Locating the pressure at which CaIrO3 (Cmcm) attains a prescribed density

We ask what pressure brings the density of CaIrO3 (Cmcm) to 8.177 g/cm³, allowing a deviation of 0.030 g/cm³. The answer is sought through calculations with PET-OMat-S in UPET. The search is confined to the settings 0, 4, 8, 12 and 16 GPa, since these are the only ones at which a run can be made.

At 0 GPa, the starting point, the result is 8.001 g/cm³. It is known that pressure raises the density. With the current value too low, this fixes the side on which the search must continue, and the run with 4 GPa returned 8.191 g/cm³. This lies within the tolerance, and the search ends here.